To find the biaxial strain in the (0001) plane that gives Al6AsP5 (P3m1) a volume per atom of 20.6 Å³ (within 0.1 Å³), we ran a series of PBEsol calculations in GPAW. Keep in mind that the calculations are available at -1, 0, +1 and +2 % and at no other settings.

Starting at +1 %, we obtain 21.2 Å³. The current value is too high, and stretching a crystal usually gives it more volume. This points to −1 % as the next setting. The run gives 20.6 Å³. That meets the target within the tolerance, which ends the search after two runs.